The aim is to find, among 11 crystals that contain oxygen, a crystal with a volume per atom of 12.387 Å³, accepted within 0.300 Å³. Each candidate is calculated separately with AM05, using VASP.

The mean atomic mass of each candidate is already known and is listed below.

```
candidate         structure  mean atomic mass (u)
BAsO4                   I-4                  25.0
BaTaO3     cubic perovskite                  73.3
BaHfSO2              P4/mmm                  76.0
ZnAgSbO4                I-4                  51.3
Sr2ZrTiO6              P4mm                  41.0
Zn3HgO4                P3m1                  57.6
Si2GeSnO8              Imm2                  31.3
SiO2                   Pa-3                  20.0
Ga2SiGeO7                Cm                  32.0
NbAlCO                 P3m1                  37.0
NaLiNb2O6                R3                  31.2
```

Among crystals that contain oxygen, a higher mean atomic mass has mostly gone with a larger volume per atom in earlier results. This trend guides the choice of candidates.

For the first candidate, Zn3HgO4, the calculation gives 13.094 Å³.

To bring the value down, the next candidate should have a lower mean atomic mass. The choice is ZnAgSbO4, at 51.3 u, which gives 16.532 Å³.

With ZnAgSbO4, the result moved away from the target instead of toward it. The mean atomic mass is a useful guide but not a complete one, and the search continues. Since the value is too high, a candidate with a lower mean atomic mass is chosen next. This is BAsO4, whose mean atomic mass is 25.0 u, and its result is 11.846 Å³.

The last two results, joined by a straight line, meet the target at a mean atomic mass of about 28.0 u. Of the remaining crystals, NaLiNb2O6 (31.2 u) is closest. It gives 11.451 Å³.

Contrary to the rule of thumb, NaLiNb2O6 lies further from the target than the previous candidate. This shows that the mean atomic mass is not the only factor, and the search goes on. Since the value is too low, a candidate with a higher mean atomic mass is chosen next. This is NbAlCO, whose mean atomic mass is 37.0 u, and its result is 12.375 Å³.

This crystal is the one that was looked for, so the search ends here.